Selecting one of the single layers by its effective electron mass

I want to find which of the 11 single layers reaches an effective electron mass of 0.330 mₑ, within 0.020 mₑ. To answer this I calculate one candidate at a time with PBEsol in GPAW. I did not relax the structures in this step. They had been relaxed with r2SCAN beforehand.

Earlier calculations give the band gap for each candidate, as follows.

| candidate | band gap (eV) |
|---|---|
| WMoTe2S2 | 1.0 |
| W2MoTeSe2S3 | 1.5 |
| WMoTe2Se2 | 1.3 |
| SnPHO3 | 4.2 |
| BiSbTe3 | 0.8 |
| ZnSn3O4 | 2.5 |
| W2Mo2Te4Se3S | 1.3 |
| W2MoSe2S4 | 1.6 |
| InBi2SbTe6 | 0.6 |
| ScBiSb2S6 | 1.1 |
| BiSbS3 | 0.8 |

My choice follows a trend from earlier results for single layers: a larger band gap mostly means a larger effective electron mass.

The first candidate is ZnSn3O4, with an effective electron mass of 0.625 mₑ. The value lies above the target, which points to a smaller band gap. The next candidate is W2MoTeSe2S3, with 1.5 eV, and it yields 0.469 mₑ. A linear estimate from the last two results points to a band gap near 0.6 eV. The closest remaining crystal is InBi2SbTe6, at 0.6 eV, which gives 0.317 mₑ. That matches the target of 0.330 mₑ, and the search ends after three runs.